# Share of Ta replaced by Hf as a control parameter for the lattice parameter a of Ta6In5 (P6_3/mmc)

The share of Ta replaced by Hf at which the lattice parameter a of Ta6In5 (P6_3/mmc) reaches 9.7694 Å, within 0.0080 Å, was determined from SevenNet-0 calculations performed with SevenNet 0.13.0. No runs are possible at settings other than 0, 25, 66.7, 75 and 100 %.

A value of 9.7421 Å resulted from the initial run at 66.7 %. The value was too low. To establish the direction of the change, a further run was carried out at 0 %, which gave 9.5960 Å. The target is reached at about 79.2 % according to a straight line through the last two results. At 75 %, the closest available setting, 9.7722 Å was found. With this value, the target is reproduced within the tolerance, and the search was terminated.